A worked example: setting the density of NbNi3 (Pmmn) through the biaxial strain in the (010) plane

Our question concerns NbNi3 (Pmmn): for which biaxial strain in the (010) plane is its density equal to 9.266 g/cm³, within a tolerance of 0.020 g/cm³? We answer it by calculation, using Quantum ESPRESSO with PBEsol. The available settings are limited to -1.2, 0, +1.2 and +2.4 %, and the answer must be sought among these.

To begin with, we try 0 %, and the result is 9.403 g/cm³. The value so far is too high. We know that stretching a crystal usually lowers its density, so the next setting to try is +2.4 %. It gives 9.116 g/cm³. A linear estimate from the last two runs places the target near +1.1 %. The closest setting we can use is +1.2 %, and there the result is 9.261 g/cm³. The value agrees with the target of 9.266 g/cm³ within the tolerance, which concludes the search after three runs.

The following table summarizes the runs discussed so far, arranged in the sequence in which they were performed.

| strain (%) | density (g/cm³) |
|---|---|
| 0 | 9.403 |
| 2.4 | 9.116 |
| 1.2 | 9.261 |